# Tuning the density of states near the Fermi level of CoO (R-3m) by strain along [0001] under uniaxial stress

Exercise: at which strain along [0001] under uniaxial stress does the density of states near the Fermi level of CoO (R-3m) reach 1.02 states/eV per atom, within 0.01 states/eV per atom? We answer this with PBE+U calculations in VASP 6.6.1. These calculations start from structures relaxed with PBEsol. Consider only -3.6, -2.4, -1.2 and 0 %, since runs at any other setting are not possible here.

We begin at 0 % and obtain 1.00 states/eV per atom.

The first value is too low, and it was obtained at an end of the range. Only one direction is left. Setting −1.2 % gives 1.02 states/eV per atom.

This meets the target: at −1.2 % the value is 1.02 states/eV per atom. The search took two runs.